The question is which strain along [110] under uniaxial stress brings the Fermi velocity of AlCuPt2 (P4/mmm) to 6.384 ×10⁵ m/s, within 0.030 ×10⁵ m/s. Each run uses TPSS in VASP 6.6.1. The geometries come from an earlier relaxation with LDA. The search is limited to runs at -1.5, 0, +1.5 and +3 %.

A first calculation at 0 % yields 6.193 ×10⁵ m/s. That is too low, and one run does not show which way to go. A second run at -1.5 % gives 5.934 ×10⁵ m/s. On a straight line through the last two points, the target lies at about +1.1 %. A run at the nearest setting, +1.5 %, gives 6.379 ×10⁵ m/s. That meets the target of 6.384 ×10⁵ m/s within tolerance. The search stops here, after three runs.